# Tuning the ionisation energy of InAs (wurtzite) through the thickness of a film with (10-10) faces

The aim is to find the thickness of a film with (10-10) faces at which InAs (wurtzite) has an ionisation energy of 5.46 eV, to within 0.01 eV. The runs use HSE06+D3(BJ) in VASP 6.6.1. The crystal structures were relaxed beforehand with r2SCAN. The available settings are 3.7, 7.4, 11.2 and 14.9 Å, and no others.

The search begins at 14.9 Å, with a result of 5.20 eV. We started at the end of the range, and the result came out too low. That leaves settings on one side only. Next is 7.4 Å, which gives 5.28 eV. The direction is right but the step was too short. Going further, to 3.7 Å, gives 5.47 eV. This meets the target, and we stop.